The question is which of 10 crystals that contain scandium has a band gap of 2.15 eV, within 0.09 eV. I calculated candidates one at a time using r2SCAN+rVV10 in VASP. Structure relaxation was done earlier with PBEsol, and I kept those structures here.

For each candidate the mean atomic mass is already known and given here.

```
candidate	mean atomic mass (u)
Sc2ZnGeO6 (I4/m)	32.39
ScNbSn4 (I422)	102.12
ScInSeS2 (P2/m)	60.57
ScInS3 (P6_3/mmc)	51.19
Sc2GeTe2Se2 (R3m)	82.24
ScAlGaN3 (Imm2)	30.61
LaScRuBiO6 (R3)	58.99
ScGaO3 (C2/c)	32.54
Sc2GaInS6 (Cm)	46.68
ScGa3 (Cu3Au type)	63.53
```

For crystals that contain scandium, earlier results point to a pattern: a higher mean atomic mass usually comes with a smaller band gap. That is what I went by here.

The search starts at ScGa3, whose band gap is 0.00 eV. Below the target, so I went to a lower mean atomic mass. Sc2ZnGeO6 (32.39 u) gives 2.15 eV. This crystal is the match, and the search is finished after two runs.